The target is a density of 4.32 g/cm³ for SiGe3 (P-4m2), within 0.01 g/cm³. The setting to vary is the biaxial strain in the (001) plane. Each run uses SevenNet-l3i5 in SevenNet. The available settings are 0, +1.2, +2.4 and +3.6 %, and no others.

The first run is at 0 %. It gives 4.48 g/cm³. So far the value is too high. Since stretching a crystal usually lowers its density, we move to +1.2 %. The result is 4.42 g/cm³. From the last two runs, a straight line puts the target at about +3.2 %. The nearest setting is +3.6 %. There we get 4.32 g/cm³. This is within the tolerance. The search ends.